Screening crystals of space group I4/mmm for a given density of states near the Fermi level

Among 11 crystals of space group I4/mmm, the search looks for a density of states near the Fermi level of 0.266 states/eV per atom, allowing 0.010 states/eV per atom. Each candidate is calculated separately with r2SCAN+D3(BJ) in GPAW.

Known beforehand for all candidates is the mean atomic mass, given here:

```
candidate,mean atomic mass (u)
Sn2CS2,62.7
PdBi2,174.8
WAs2,111.2
WGe2,109.7
In,114.8
AuCl,116.2
NbF4,33.8
I,126.9
Br,79.9
Sr2CuBr2O2,61.5
BaAl4,49.1
```

For crystals of space group I4/mmm, earlier results link a higher mean atomic mass to a higher density of states near the Fermi level in most cases. Candidates are chosen with this in mind.

For PdBi2, the first candidate, the density of states near the Fermi level is 0.415 states/eV per atom. The value is too high. The candidate I has a lower mean atomic mass, 126.9 u, and its result is 0.481 states/eV per atom. The result for I runs against the expected trend. The mean atomic mass does not fully determine the outcome. Further candidates follow. Since the value is above the target, the search moves to a lower mean atomic mass. Sn2CS2, at 62.7 u, yields 0.260 states/eV per atom. With 0.260 states/eV per atom, Sn2CS2 meets the target. The search ends after three runs.